Using the chgnet package at the CHGNet 0.3.0 level, we searched for the pressure giving MgCu3O4 (P-43m) a density of 5.41 g/cm³, within 0.03 g/cm³. The settings open to us are limited to 0, 4, 8, 12 and 16 GPa.

At 0 GPa the result is 4.89 g/cm³. Pressure raises the density, as is well established. With the value too low, the search moves to 4 GPa and obtains 5.07 g/cm³. A straight line through the last two runs reaches the target at about 11.6 GPa. The nearest available setting is 12 GPa, which gives 5.30 g/cm³. Linearly, the target should lie near 15.8 GPa. The closest setting available is 16 GPa, and it gives 5.42 g/cm³. Close enough to 5.41 g/cm³, so the search is complete.

For reference, the table below gives every run in the order it was made.

| pressure (GPa) | density (g/cm³) |
|---|---|
| 0 | 4.89 |
| 4 | 5.07 |
| 12 | 5.30 |
| 16 | 5.42 |